The task is to find which of 8 crystals of space group Imm2 that contain palladium has a maximum zone-centre phonon frequency without LO shift of 248.81 cm⁻¹, within 10.00 cm⁻¹. The maximum zone-centre phonon frequency without LO shift is calculated one candidate at a time with MACE-MPA-0 in MACE 0.3.16.

What we did know from the start is the mean atomic mass of each crystal:

| candidate | mean atomic mass (u) |
|---|---|
| CoNiPdSi6 | 43.62 |
| RbLaPdO3 | 63.13 |
| Co3PdRuSi10 | 44.34 |
| PdPtW | 161.78 |
| Ni3Pd | 70.62 |
| In3Ag2Au3Pd4 | 131.40 |
| RbInPdO3 | 59.12 |
| Co3Pd | 70.80 |

For crystals of space group Imm2 that contain palladium, earlier results suggest a trend: the mean atomic mass and the maximum zone-centre phonon frequency without LO shift tend to move in opposite directions, so those with a higher mean atomic mass mostly have a lower maximum zone-centre phonon frequency without LO shift. This guides which one to pick.

For the first run I took CoNiPdSi6, and the result is 355.09 cm⁻¹.

Too high, so the next choice is a crystal whose mean atomic mass is higher. That is Co3Pd, at 70.80 u, and it comes out at 245.21 cm⁻¹.

This is close enough to the target of 248.81 cm⁻¹, so the search ends here, after two runs.